This report tracks a search among 9 films with (11-20) faces for an ionisation energy of 6.0 eV within 0.1 eV, using HSE06@PBE in GPAW 26.7.0, one candidate per run. Structures come from an earlier relaxation with PBE. Known band gap of the candidates, from earlier calculations:

```
candidate         crystal structure    film  band gap (eV)
GaAlN2(11-20)                  P3m1   9.5 Å          3.485
PbSb2O6(11-20)                P-31m   8.1 Å          3.499
MgBeO2(11-20)                  P3m1   9.1 Å          5.091
GaAlP2(11-20)                  P3m1  11.7 Å          2.222
AlBAs2(11-20)                   R3m  16.7 Å          0.931
Al2AsP(11-20)                  P3m1   4.0 Å          2.864
MgZn2CdO4(11-20)               P3m1   6.7 Å          2.822
MgBe3O4(11-20)                 P3m1   5.7 Å          5.746
CsNaCl2(11-20)                 R-3m   8.9 Å          5.694
```

Earlier results for films with (11-20) faces show that those with a larger band gap mostly have a higher ionisation energy. This guides the choice.

1. Run 1, MgBe3O4(11-20): 7.6 eV.
2. The result is above the target, so the next candidate has a smaller band gap. Al2AsP(11-20), at 2.864 eV, gives 6.3 eV.
3. A straight line through the last two results puts the target at a band gap of about 2.199 eV. Of the remaining candidates, GaAlP2(11-20) comes nearest (2.222 eV) and gives 6.0 eV.

That matches the target of 6.0 eV, so this crystal is the one sought. The search ends after three runs.